Searching among films that contain lanthanum for a given minimum direct gap

Which of 15 films that contain lanthanum has a minimum direct gap of 1.3 eV, within 0.2 eV? The minimum direct gap is calculated with r2SCAN in the unnamed code, one candidate at a time. Previous calculations provide the mean nearest-neighbour distance for each candidate, shown in the table.

| candidate | crystal structure | film | mean nearest-neighbour distance (Å) |
|---|---|---|---|
| KLaTiO4(100) | P4/nmm | 9.5 Å | 2.1053 |
| La5Bi5Se2O18(001) | – | 10 Å, Se at the surface | 2.1703 |
| LaSi(010) | Pnma | 4.0 Å | 2.6865 |
| KLaTi2O6(100) | I-42m | 10.9 Å | 1.9939 |
| LaTaO4(100) | I-4m2 | 4.0 Å | 1.9686 |
| LaBiO4(001) | C2/c | 8.3 Å | 2.1280 |
| LaTaSi2O8(100) | I-4m2 | 3.4 Å | 1.7175 |
| La2MgHfO6(11-20) | R-3 | 11.4 Å | 2.0932 |
| LaSO(110) | Cmce | 5.4 Å | 2.1550 |
| LaInCu2O4(010) | C2/m | 3.6 Å | 1.8840 |
| LaRhO3(001) | Pnma | 10.9 Å | 2.0901 |
| LaAs(001) | rock salt | 6.1 Å | 2.9779 |
| LaTaSiGeO8(100) | I-4m2 | 3.5 Å | 1.7649 |
| LaZnPO(101) | P4/nmm | 10.9 Å | 2.3496 |
| LaNiBi(110) | half-Heusler | 11.7 Å | 2.6917 |

Earlier results for films that contain lanthanum show that those with a larger mean nearest-neighbour distance mostly have a smaller minimum direct gap. This guides the choice of candidates. The calculation for KLaTiO4(100), the first candidate, yields 3.0 eV. The value exceeds the target, so the next candidate has a larger mean nearest-neighbour distance. LaSi(010), at 2.6865 Å, gives 0.6 eV. Too low, so next comes a crystal with a smaller mean nearest-neighbour distance: LaZnPO(101), at 2.3496 Å. It gives 1.3 eV. This crystal is the one sought, and the search ends here.